The aim here is to find the share of Sn replaced by Si at which GeSn (Pmma) has a density of 4.303 g/cm³ to within 0.070 g/cm³. We address this with PBE in the unnamed plane-wave code. Runs are available at 0, 25, 50, 75 and 100 % and at no other settings.

A first run at 50 % returns 4.689 g/cm³. The value lies above the target. With only one point we cannot tell the direction, so we tried 25 % next and obtained 5.028 g/cm³. From a straight line through the last pair of results, the target should be reached near 78 %. The nearest setting available to us is 75 %, and it yields 4.308 g/cm³. The result falls within the tolerance, so this setting is the one we keep.